Searching crystals of four elements for a chosen minimum direct gap

Using r2SCAN+rVV10+SOC in the unnamed code, we calculate the minimum direct gap of 12 crystals of four elements one at a time until one reaches 6.422 eV, within 0.100 eV. As a starting point, the following table gives the mean nearest-neighbour distance of each candidate, taken from earlier calculations.

```
candidate          mean nearest-neighbour distance (Å)
YSc2In2N5 (Imm2)                                2.2814
SiH9C3Cl (P2_1/m)                               1.2195
MgBeGe2As4 (I-4)                                2.3596
MgBeSi2As4 (I-4)                                2.3473
KMg2GaS4 (I-42m)                                2.4152
PbH9C3Cl (P2_1/m)                               1.2801
YSc2Al2N5 (Imm2)                                2.1343
Mg2GaAuS4 (I-42m)                               2.3456
YSc2Ga2N5 (Imm2)                                2.1744
PbBi2Te2S2 (R-3m)                               3.0021
ZnPbTeSe (R3m)                                  2.6837
CdPbPF (P4/nmm)                                 2.6131
```

Earlier results give a useful pointer here: among crystals of four elements, those with a larger mean nearest-neighbour distance tend, in most cases, to have a smaller minimum direct gap.

1. A first calculation on MgBeSi2As4 yields 1.326 eV.
2. That falls short of the target, which points to a smaller mean nearest-neighbour distance. The next candidate is SiH9C3Cl (1.2195 Å), and it yields 6.374 eV.

This crystal is therefore the one being looked for, and the search stops.